The strain along [001] under uniaxial stress at which the band gap of NbAlO4 (Cmmm) reaches 1.581 eV, within 0.006 eV, is sought by calculations with PBE in GPAW. Runs are possible only at the following settings: 0, +1, +2 and +3 %.

A first run is made at 0 % and gives 1.498 eV. +2 % was chosen next and gave 1.568 eV. It was selected because the first run, made at an extreme setting, gave a value that was too low, which leaves only the settings on one side. The direction of the last step was correct, though not sufficient. At +3 %, further along, 1.598 eV is obtained. The search ends without a setting being found. The results for +2 % and +3 %, which are neighbours among the available settings, enclose 1.581 eV, yet both lie outside the tolerance. +2 % comes closest, at 1.568 eV. By linear interpolation, 1.581 eV would be reached at about +2.4 %.